Target: a mean nearest-neighbour distance of 1.672 Å for GaB5Sb3N3 (C2), within 0.001 Å. Variable: pressure. Method: PET-OMAD-S+D3(BJ) in UPET. The calculations can be done at 0, 1.5, 3 and 6 GPa and at no other setting.

Start at 0 GPa. Result: 1.692 Å. Because pressure usually brings the atoms closer together and the current value is too high, the next setting to try is 1.5 GPa. This yields 1.687 Å.

From the last two runs, a straight line puts the target at about 6.0 GPa. At 6 GPa the value is 1.672 Å. At 6 GPa, 1.672 Å. The target of 1.672 Å is reached.